Which of the 11 crystals that contain gallium has a band gap of 0.6 eV, to within 0.1 eV? Calculations with optB88-vdW in SIESTA answer this, taking one candidate at a time. Crystal structures were relaxed beforehand with PBE. The mean atomic mass of each candidate, known beforehand, is given in the table.

```
candidate   structure  mean atomic mass (u)
Al5GaAs6         P31m                 54.51
Al2GaP3          Imm2                 36.10
AlGa2In3P6         Pm                 58.06
AlGa2As3         Imm2                 65.20
Al2GaP3            Cc                 36.10
AlGaInP3         P3m1                 50.74
GaIn3Sb4          R3m                112.65
ScAl2Ga3N6         Cm                 32.68
Ga2InBN4           Pm                 40.14
Ga3InO6            R3                 42.00
AlGa2As2N        Imm2                 55.05
```

Rule from earlier results, limited to crystals that contain gallium: a higher mean atomic mass mostly goes with a smaller band gap. This rule guides the choice.

Starting with Al2GaP3 (Cc), the calculated band gap is 1.7 eV. Too high. Next: AlGa2As3, with a higher mean atomic mass (65.20 u). Result: 0.6 eV. With this result the crystal matches the target of 0.6 eV within the tolerance, and the search stops.